### Screening crystals of three elements for a chosen value of the density

To find which of 9 crystals of three elements reaches a density of 4.2 g/cm³ within 0.3 g/cm³, the candidates are calculated one by one with r2SCAN in the unnamed code.

The following table gives the known mean atomic mass of every candidate.

| candidate | structure | mean atomic mass (u) |
|---|---|---|
| AlB3P4 | Amm2 | 22.9 |
| BaTlBr3 | cubic perovskite | 116.3 |
| Cd3HgS4 | I-42m | 83.3 |
| Mg2SO | P4/mmm | 24.2 |
| AlBP2 | P-4m2 | 24.9 |
| PtTeSe | P3m1 | 133.9 |
| AlGa2N3 | P3m1 | 34.7 |
| MgZnO2 | R3m | 30.4 |
| ScTl2Co3 | P6/mmm | 105.1 |

Among crystals of three elements, a higher mean atomic mass has mostly gone with a higher density in earlier results, and the choice of candidates follows this.

With AlB3P4 as the first candidate, the result is 2.7 g/cm³. With the value too low, AlGa2N3 follows, having a higher mean atomic mass of 34.7 u. It gives 5.2 g/cm³. Drawing a straight line through the last two results places the target near a mean atomic mass of 30.0 u. The closest remaining candidate is MgZnO2, with 30.4 u, which yields 4.3 g/cm³. Here the tolerance is met, and this crystal is the one that was looked for.